Which of 14 crystals that contain nickel has a density of states near the Fermi level of 0.33 states/eV per atom, within 0.02 states/eV per atom? Candidates are calculated one after another with PBEsol, run in SIESTA. Structures were relaxed beforehand with r2SCAN, not with the method used here.

The mean atomic mass of each candidate is already known and is listed below.

```
candidate     structure  mean atomic mass (u)
NiRu5             P-6m2                    94
Ni3Sn          P6_3/mmc                    74
NiB                Pnma                    35
Al5Ni              P2/m                    32
HfCoNiSi2         I-4m2                    70
Ni2MoSi3            R3m                    50
TiAl2NiCu4         Pmmm                    52
NiSi              P2_13                    43
Ni3Pt2Si3Ge2       P3m1                    80
Y2NiO4           I4/mmm                    43
CoNi2Si6         I4/mmm                    38
TiNiSiGe         Pmn2_1                    52
Co2NiSi6          P-3m1                    38
Al4NiRu            R-3m                    45
```

The choice was guided by earlier results for crystals that contain nickel: where the mean atomic mass is higher, the density of states near the Fermi level is mostly higher as well. Ni3Sn is calculated first. Its density of states near the Fermi level comes out as 0.63 states/eV per atom. Above target, so the next candidate has a lower mean atomic mass: Ni2MoSi3 at 50 u, giving 0.47 states/eV per atom. The result is too high, so a crystal with a lower mean atomic mass is taken next: CoNi2Si6, with 38 u. It gives 0.16 states/eV per atom. From a straight line through the two latest results, a mean atomic mass of about 45 u is expected to meet the target. Al4NiRu, with 45 u, is nearest among the remaining ones. Result: 0.55 states/eV per atom. Too high. Next comes NiSi, whose mean atomic mass is lower (43 u). Result: 0.34 states/eV per atom. This crystal meets the target. The search was completed in five runs.